Which of 12 crystals that contain germanium has a minimum direct gap of 0.506 eV, within 0.100 eV? Candidates are run in turn with PBE+D3(BJ) in the unnamed plane-wave code. For each candidate, the mean nearest-neighbour distance from earlier calculations is as follows.

```
candidate          mean nearest-neighbour distance (Å)
SiGePb2N4 (P3m1)                                 1.933
GeSnF8 (C2/m)                                    1.865
GeF4 (I4/mmm)                                    1.795
GeO2 (I-42d)                                     1.768
LiGeH3O3 (Pna2_1)                                1.410
Ga4GeS8 (C2/m)                                   2.309
SiGeS4 (P-4m2)                                   2.202
Si3GeO8 (C2/m)                                   1.781
GeSn2Se3S3 (P3m1)                                2.592
GeSnSe3S (Cm)                                    2.545
SiGeN2 (P3m1)                                    1.824
HfTi2GeO8 (Pmm2)                                 1.898
```

In earlier results for crystals that contain germanium, mean nearest-neighbour distances and minimum direct gaps mostly moved in opposite directions: a larger mean nearest-neighbour distance, a smaller minimum direct gap. This trend guides the selection here.

GeO2 is calculated first and gives 3.936 eV. The result is too high. GeSnSe3S, with a larger mean nearest-neighbour distance (2.545 Å), follows and gives 0.452 eV. The search ends here with this crystal. Total: two runs.